Among 9 crystals that contain yttrium, I looked for one with an effective electron mass of 0.16 mₑ (within 0.03 mₑ), calculating the candidates one after another with LDA in GPAW. The crystal structures were relaxed beforehand with PBE.

Here are the values of band gap for the candidates, all from earlier calculations:

```
candidate  structure  band gap (eV)
LaYAl2O6       P-3m1           3.32
CaYGaO4         I4mm           3.67
LaYAl2O6         R32           4.46
YAlO3            R32           4.01
LuYAl2O6       P-3m1           3.38
YPb2BiO6       Fm-3m           1.88
YGaIn2N4          Cm           0.39
YGa5N6          P3m1           1.59
LaYAl2O6        Imm2           4.07
```

The choice of candidates is guided by earlier results for crystals that contain yttrium, in which a larger band gap has mostly gone together with a larger effective electron mass. YAlO3 was calculated first and gives an effective electron mass of 0.47 mₑ. As the result lies above the target, the search continues with LaYAl2O6 (P-3m1), where the band gap is smaller at 3.32 eV, and obtains 0.39 mₑ. A straight line through the last two results puts the target at a band gap of about 1.34 eV. Of the remaining candidates, YGa5N6 comes closest at 1.59 eV, and it gives 0.17 mₑ. This crystal fits the requirement, so no further candidates need to be checked.